Of 12 films with (0001) faces, which reaches a surface energy of 0.55 J/m², within 0.08 J/m²? Calculations with LDA in VASP answer this, one candidate at a time. The mean nearest-neighbour distance of each candidate, known from earlier calculations, is listed below.

```
candidate    crystal structure    film  mean nearest-neighbour distance (Å)
Bi(0001)                  R-3m  11.5 Å                                3.049
GaP(0001)                 R-3m   6.3 Å                                2.229
WSi2(0001)              P6_222  11.0 Å                                2.483
Sb(0001)                  R-3m  18.4 Å                                2.913
La3Sc(0001)           P6_3/mmc  14.2 Å                                3.365
AlCoW(0001)             P3_112   8.5 Å                                2.473
Ni(0001)                   hcp   4.0 Å                                2.383
Fe3Ge(0001)           P6_3/mmc   4.0 Å                                2.386
Gd2O3(0001)              P-3m1  11.5 Å                                2.281
Si3N4(0001)             P6_3/m   5.8 Å                                1.656
Te(0001)                P3_221  15.9 Å                                2.843
GeO2(0001)              P3_121   7.5 Å                                1.749
```

Among films with (0001) faces, those with a larger mean nearest-neighbour distance have mostly had a lower surface energy in earlier results, and the search uses this. The first candidate is AlCoW(0001), with a surface energy of 2.10 J/m². Too high. Next is a crystal with a larger mean nearest-neighbour distance: Bi(0001), at 3.049 Å. It gives 0.36 J/m². Drawing a straight line through the two most recent results points to a mean nearest-neighbour distance of roughly 2.986 Å. Among the candidates left, Sb(0001) lies closest, at 2.913 Å, and its calculation returned 0.36 J/m². The result lies below the target, so Te(0001) is tried next, as its mean nearest-neighbour distance is smaller (2.843 Å). It gives 0.56 J/m². That is close enough to the target, and this crystal is the one looked for.